Which of 13 crystals of two elements has a minimum direct gap of 8.4 eV, to within 0.2 eV? To answer this, candidates are calculated one after another with PW91 in GPAW. The mean atomic mass of each candidate is already known and is listed below.

```
candidate    structure  mean atomic mass (u)
GeO2            P3_121                 34.88
CdTe       zinc blende                120.00
BAs           wurtzite                 42.87
OsAs2             Pnnm                113.36
AlN          rock salt                 20.49
TlI          CsCl type                165.64
GeO2            rutile                 34.88
MgSe          wurtzite                 51.64
BN            wurtzite                 12.41
MgO           wurtzite                 20.15
BP            wurtzite                 20.89
GaN          NiAs type                 41.87
SrSe         rock salt                 83.30
```

The choice of candidates is guided by earlier results for crystals of two elements, in which a higher mean atomic mass mostly accompanies a smaller minimum direct gap.

The search begins with GeO2 (P3_121), which gives 3.2 eV. As the result falls short of the target, the next candidate should have a lower mean atomic mass. BN, at 12.41 u, is chosen and yields 8.3 eV. The search among the crystals is therefore complete, with this crystal meeting the target of 8.4 eV.